This memo sets out a search for the strain along [010] under uniaxial stress giving TaNb4C5 (C2/m) a volume per atom of 11.150 Å³ within 0.020 Å³, using PBEsol calculations in VASP. For this study, calculations are possible at -3, -1.5, 0, +1.5 and +3 % and at no other setting.

At 0 % the result is 10.997 Å³. Because stretching a crystal usually gives it more volume, a value that is too low points towards +3 %. That setting is run next and yields 11.161 Å³. The result is within tolerance of the target of 11.150 Å³, and the search closes here. By interpolation between the runs, the value would be exactly 11.150 Å³ at roughly +2.80 %.